**Finding a target bulk modulus within crystals of space group Amm2 that contain boron**

The question is which of 16 crystals of space group Amm2 that contain boron reaches a bulk modulus of 221.20 GPa, within 8.00 GPa. I compute the candidates one by one with PET-OMat-S in UPET 0.3.1. For each candidate, the formation energy is available from earlier calculations:

| candidate | formation energy (eV/atom) |
|---|---|
| VWB2 | -0.65 |
| Hf3Nb3B4 | -0.55 |
| FeCoNi6B4 | -0.25 |
| FeCuBC | 0.36 |
| GaInB6Sb8 | 0.39 |
| Co4Ni3PtB4 | -0.21 |
| B4PN3 | -0.58 |
| CoCuBC | 0.37 |
| Al3BSbAs2P | -0.24 |
| B8SbAsP6 | -0.22 |
| Th2FeReB8 | -0.53 |
| Fe3Co5B4 | -0.28 |
| FePdB2 | -0.08 |
| CoNi2B3 | -0.27 |
| Co3Ni5B4 | -0.26 |
| Ti3Ga2Cu3B | -0.16 |

My choice was guided by earlier results for crystals of space group Amm2 that contain boron. In these, a higher formation energy mostly comes with a lower bulk modulus.

Starting with FeCoNi6B4, I obtain a bulk modulus of 248.14 GPa.

Since the value is above the target, I choose FePdB2, whose formation energy is higher at -0.08 eV/atom. Its result is 221.22 GPa.

So this crystal is the one I was looking for, found after two runs.